## Screening crystals that contain tungsten for a target formation energy

The search covers 9 crystals that contain tungsten and stops at one whose formation energy is −0.40 eV/atom, within 0.07 eV/atom. Calculations use PBEsol in Quantum ESPRESSO, one candidate per run.

The following table lists the mean nearest-neighbour distance for each candidate, taken from earlier calculations.

| candidate | structure | mean nearest-neighbour distance (Å) |
|---|---|---|
| WMo2TeO12 | P4 | 1.8523 |
| Ta2WN3 | P-62m | 2.0491 |
| Hf2WMoO10 | Pm | 1.8855 |
| V3WSi2C2 | P3m1 | 2.1612 |
| ZrVWC2 | R3m | 2.1226 |
| Nb2WMo2 | C2/m | 2.7191 |
| TaNbRuW | F-43m | 2.7386 |
| TaNbRu3W | P4mm | 2.6800 |
| MgZnW2O6 | R3 | 1.9914 |

In crystals that contain tungsten, the formation energy is mostly higher when the mean nearest-neighbour distance is larger, as earlier results show. The search uses this trend to pick candidates.

For Hf2WMoO10, the first candidate, the result is −2.60 eV/atom.

The result is too low, so the next candidate has a larger mean nearest-neighbour distance: TaNbRuW, with 2.7386 Å. It gives −0.11 eV/atom.

The linear estimate from the last two results is a mean nearest-neighbour distance of about 2.6392 Å. The closest remaining candidate is TaNbRu3W, with 2.6800 Å. It gives −0.09 eV/atom.

Contrary to the rule of thumb, TaNbRu3W lies further from the target, which shows that mean nearest-neighbour distance alone does not decide. The search goes on. Since the value is above the target, a crystal with a smaller mean nearest-neighbour distance is chosen next. This is ZrVWC2, at 2.1226 Å, and it gives −0.43 eV/atom.

The result is close enough to the target, and the search stops at this crystal.